# Selecting a crystal with a target formation energy from crystals that contain tin

We searched 9 crystals that contain tin for a crystal whose formation energy equals -3.29 eV/atom to within 0.10 eV/atom, calculating one candidate at a time with r2SCAN in VASP 6.6.1. Earlier calculations had given the mean nearest-neighbour distance of every candidate. These values are collected in the following table.

```
candidate         mean nearest-neighbour distance (Å)
In4Ni3Sn (P4mm)                                2.7633
ZnSi2SnO6 (C2/c)                               1.7066
Ge5Sn2C (P3m1)                                 2.3546
Hf4PtSnC4 (P3m1)                               2.1937
InAg6Sn (P4/mmm)                               2.9453
ZrHf2SnO8 (P1)                                 2.0379
Si3GeSn2 (Cm)                                  2.4533
Ba3SnO4 (I4/mmm)                               2.3850
Ag2HgSnS4 (Ama2)                               2.4596
```

Among crystals that contain tin, earlier results showed that the formation energy was mostly higher where the mean nearest-neighbour distance was larger, and candidates were chosen accordingly.

The search began with Ba3SnO4, which gave -2.22 eV/atom.

The result was too high, so a crystal with a smaller mean nearest-neighbour distance was chosen next: ZrHf2SnO8, with a mean nearest-neighbour distance of 2.0379 Å. It gave -3.36 eV/atom.

This crystal met the requirement, and the search ended after two runs.